Calculations with MACE-MPA-0 in MACE, made for one candidate at a time, are to find which of 11 crystals that contain gallium has a longitudinal speed of sound of 4.83 km/s, within 0.10 km/s. From earlier calculations, the volumes per atom of the candidates are as follows.

| candidate | structure | volume per atom (Å³) |
|---|---|---|
| CsGaCl3 | cubic perovskite | 28.6 |
| AlGaPN | Pmn2_1 | 15.6 |
| AlGa2In2N5 | R-3m | 10.7 |
| GaIn5As5N | Cm | 26.0 |
| AlGaAu | P4mm | 18.7 |
| GdGa3O6 | Cm | 12.6 |
| Sc4GaIn3N8 | Pm | 11.9 |
| AlGa4As5 | I-4 | 23.6 |
| Al3GaSb2As2 | Amm2 | 26.5 |
| SrGaGeH | P3m1 | 19.2 |
| TaNbGa2O8 | I-4m2 | 11.4 |

Since earlier results for crystals that contain gallium mostly pair a larger volume per atom with a lower longitudinal speed of sound, the candidates are chosen accordingly.

1. The search starts with AlGaPN, which gives 6.18 km/s.
2. This is too high, so a crystal with a larger volume per atom comes next: AlGa4As5, with a volume per atom of 23.6 Å³. It gives 4.87 km/s.

With this result the search is complete after two runs, and this crystal is the one sought.